### Which of the crystals that contain arsenic has the wanted shear modulus

From 12 crystals that contain arsenic, find one with a shear modulus of 41.49 GPa, to within 0.90 GPa. Candidates are calculated singly with PET-MAD-S 1.6 in UPET 0.3.1. Known volumes per atom of the candidates, from earlier calculations, are listed below.

| candidate | structure | volume per atom (Å³) |
|---|---|---|
| AlGa4As5 | R3m | 22.84 |
| MgSiAs2 | Pna2_1 | 23.58 |
| Al5InAs3P3 | Cm | 22.53 |
| Al2Ga5InAs8 | Cm | 23.54 |
| AlAs | rock salt | 18.32 |
| Al4Bi3As | P-4m2 | 29.78 |
| BaAs | P-6m2 | 36.03 |
| In4AsP2N | P-42m | 23.38 |
| Nb4AsP3 | Cm | 16.37 |
| Ga2InB2As5 | I-4m2 | 19.77 |
| Al3As2P | P3m1 | 22.10 |
| Ga10SbAs2P7 | Pm | 21.51 |

To choose the next candidate, use the trend seen earlier for crystals that contain arsenic: those with a larger volume per atom mostly have a lower shear modulus.

The search begins with MgSiAs2, which gives 30.97 GPa. Since the value is too low, the search moves to a smaller volume per atom. The choice is Ga2InB2As5 (19.77 Å³), which gives 52.81 GPa. By a linear estimate from the last two results, the target lies at a volume per atom near 21.74 Å³. Closest among the rest is Ga10SbAs2P7, at 21.51 Å³, which gives 44.65 GPa. From the last two results, a linear estimate points to a volume per atom of about 22.18 Å³. Of the remaining crystals, Al3As2P, at 22.10 Å³, is nearest. It gives 41.79 GPa. The search therefore ends here, after four runs, with the crystal that reaches 41.49 GPa.